### Finding a crystal with a chosen lattice parameter a among crystals of space group R32 that contain oxygen

This search looks among 8 crystals of space group R32 that contain oxygen for one whose lattice parameter a is 5.804 Å within 0.030 Å, calculating candidates one by one with PBE in the unnamed code. The candidates and their known mean atomic mass are listed below.

| candidate | mean atomic mass (u) |
|---|---|
| TiAl2BiO6 | 41 |
| InPO3 | 39 |
| ScGaO3 | 33 |
| NaBe2BO3F2 | 15 |
| VInO3 | 43 |
| BaLa2TiO6 | 56 |
| TaInO3 | 69 |
| NbInO3 | 51 |

Previous results for crystals of space group R32 that contain oxygen suggest that their lattice parameter a mostly rises with the mean atomic mass, being larger where the mean atomic mass is higher. This relation guided which candidates were tried.

The search starts with NaBe2BO3F2, for which the lattice parameter a is 4.427 Å.

The result is below the target, so BaLa2TiO6, with a higher mean atomic mass of 56 u, is calculated next and gives 6.206 Å.

With the result too high, the search moves to VInO3, whose mean atomic mass of 43 u is lower, and obtains 5.364 Å.

A straight line through the last two results puts the target at a mean atomic mass of about 50 u. Of the remaining candidates, NbInO3 comes closest (51 u), and it gives 6.024 Å.

The guiding rule, applied to the results gathered so far, narrows the mean atomic mass of the wanted crystal to the range from 43 u to 51 u. None of the candidates left to try falls within it, so the screening stops short of its aim, the nearest value being the 6.024 Å found for NbInO3.